Which of 11 crystals that contain bismuth has a maximum zone-centre phonon frequency without LO shift of 644 cm⁻¹, within 20 cm⁻¹? We calculate the maximum zone-centre phonon frequency without LO shift for one candidate at a time, with PBEsol in VASP 6.6.1.

We start from the mean nearest-neighbour distance values of the candidates, which come from earlier calculations:

<table>
<tr><th>candidate</th><th>mean nearest-neighbour distance (Å)</th></tr>
<tr><td>Bi2SO2 (I4/mmm)</td><td>2.48</td></tr>
<tr><td>AgBiTeO (P4/nmm)</td><td>2.61</td></tr>
<tr><td>KNa2BiF6 (Fm-3m)</td><td>2.47</td></tr>
<tr><td>Al2InBi3 (I-4m2)</td><td>2.78</td></tr>
<tr><td>Al2In2Bi3P (Pmm2)</td><td>2.62</td></tr>
<tr><td>KLiBi2O6 (R32)</td><td>2.15</td></tr>
<tr><td>AlInBiAs (R3m)</td><td>2.58</td></tr>
<tr><td>NaBiO3 (R3c)</td><td>2.14</td></tr>
<tr><td>Sr3BiN (Pm-3m)</td><td>2.80</td></tr>
<tr><td>Au2SnBi (P-6m2)</td><td>2.83</td></tr>
<tr><td>YNiBi (half-Heusler)</td><td>2.77</td></tr>
</table>

Earlier results show a rule for crystals that contain bismuth: if the mean nearest-neighbour distance is larger, the maximum zone-centre phonon frequency without LO shift is mostly lower. The choice follows this rule. Starting with Al2In2Bi3P, we get a maximum zone-centre phonon frequency without LO shift of 375 cm⁻¹. Too low. We pick a crystal with a smaller mean nearest-neighbour distance, KLiBi2O6 (2.15 Å), and get 642 cm⁻¹. That is close enough to the target of 644 cm⁻¹, so this crystal is the answer.